## Finding a crystal with a given maximum atomic spin moment among films that contain chromium

Here it is shown how one of 12 films that contain chromium can be found with a maximum atomic spin moment within 0.050 μB of 2.721 μB. Each calculation is made with PBE in VASP and covers a single candidate.

Before the search is started, the known values of mean nearest-neighbour distance for the candidates are listed, taken from earlier calculations.

\begin{tabular}{lrrr}
\hline
candidate & crystal structure & film & mean nearest-neighbour distance (Å) \\
\hline
CrMoO4(100) & Cmmm & 9.7 Å & 1.89 \\
VCr2Te4(001) & C2/m & 18.4 Å & 2.70 \\
Cr2SbAs(11-20) & P-6m2 & 3.8 Å & 2.53 \\
CrFeCoSi(110) & F-43m & 4.0 Å & 2.36 \\
CrSe(10-10) & NiAs type & 9.8 Å & 2.63 \\
CrTe(10-10) & NiAs type & 7.1 Å & 2.82 \\
VCrNi4(010) & – & 7 Å, Cr at the surface & 2.46 \\
TiCrO4(010) & Cmmm & 9.7 Å & 1.89 \\
CrAgO2(10-10) & R-3m & 4.4 Å & 1.94 \\
CrGeTe2(10-10) & P-3m1 & 3.6 Å & 2.83 \\
CrNiTe2(010) & Imm2 & 17.1 Å & 2.65 \\
CrSi(001) & P2\_13 & 4.6 Å & 2.26 \\
\hline
\end{tabular}

The choice of candidates can be guided by earlier results for films that contain chromium. In those, the maximum atomic spin moment was mostly larger when the mean nearest-neighbour distance was larger.

The first candidate is CrTe(10-10), for which a maximum atomic spin moment of 3.718 μB is obtained. This result is too high, so a crystal with a smaller mean nearest-neighbour distance is chosen next: VCrNi4(010), whose mean nearest-neighbour distance is 2.46 Å. It gives 2.696 μB. This crystal is therefore the one that was looked for, and the search is complete.